**Finding the biaxial strain in the (0001) plane that gives BaMg2Sb2 (P-3m1) a target volume per atom**

Goal of this workflow: a volume per atom of 30.577 Å³ (within 0.050 Å³) for BaMg2Sb2 (P-3m1), reached by adjusting the biaxial strain in the (0001) plane. Each run is a PET-OMAD-S+D3(BJ) calculation in UPET 0.3.1. The set of settings that can be run is fixed to -1.6, -0.8, 0, +0.8 and +1.6 %.

We start at −0.8 % and get 29.835 Å³. The current result is too low. It is known that stretching a crystal usually gives it more volume, so the search continues with 0 %. This gives 30.123 Å³. Drawing a straight line through the last two points puts the target near +1.26 %. We run at +1.6 %, the closest setting we can use, and get 30.689 Å³. The results at 0 % and +1.6 % lie on either side of the target. A run at +0.8 %, between them, gives 30.422 Å³. The search ends without a match. The target 30.577 Å³ lies between the results for +0.8 % and +1.6 %, which are neighbouring settings, but neither result is within the tolerance. The closest is +1.6 %, with 30.689 Å³. A straight line between the two results reaches the target at about +1.26 %.

Every run so far appears in the table below, in the order in which it was made.

\begin{tabular}{lr}
\hline
strain (\%) & volume per atom (Å³) \\
\hline
-0.8 & 29.835 \\
0 & 30.123 \\
1.6 & 30.689 \\
0.8 & 30.422 \\
\hline
\end{tabular}